Finding the biaxial strain in the (11-20) plane that gives ZnO (wurtzite) the wanted volume per atom

Using VASP with PBE, I looked for the biaxial strain in the (11-20) plane at which the volume per atom of ZnO (wurtzite) came to 12.58 Å³, allowing a deviation of 0.03 Å³. The calculations could only be run at -3, -1.5, 0, +1.5 and +3 %.

The first run, at 0 %, gave 12.41 Å³.
Since stretching a crystal usually gives it more volume and the current value was too low, the next run went to +3 %. That run gave 12.78 Å³.
Drawing a straight line through the last two results put the target at roughly +1.4 %, so I ran the closest available setting, +1.5 %. It gave 12.59 Å³.
The result was within the tolerance, which ended the search after three runs.